## Finding the biaxial strain in the (0001) plane that gives Ni3Pd4 (R-3m) the wanted volume per atom

This page tracks a search: what biaxial strain in the (0001) plane brings the volume per atom of Ni3Pd4 (R-3m) to 13.147 Å³, to within 0.020 Å³? The calculations use PBEsol in the unnamed code. The workflow accepts only 0, +1, +2 and +3 % as settings, so the answer has to come from this list.

The first run, at 0 %, gives 12.993 Å³.

The current value is too low. Physics tells us that stretching a crystal usually gives it more volume. On that basis we pick +2 % next and get 13.311 Å³.

A straight line through the last two runs reaches the target at about +1.0 %. The nearest available setting is +1 %, which gives 13.151 Å³.

We reach the target with +1 %, which gives 13.151 Å³.